## Strain along [1-100] under uniaxial stress and the mean nearest-neighbour distance of BaSi2 (CdI2 type)

The strain along [1-100] under uniaxial stress is sought at which the mean nearest-neighbour distance of BaSi2 (CdI2 type) comes to 2.7066 Å, to within 0.0020 Å. Runs use MS-PBEl with VASP. Calculations are available only at -3, -2, -1 and 0 %.

A first calculation at -1 % yields 2.7260 Å. The current result is too high, and stretching a crystal usually moves its atoms apart. The search therefore moves to -3 %. This gives 2.7058 Å. This satisfies the tolerance. No more settings are tried.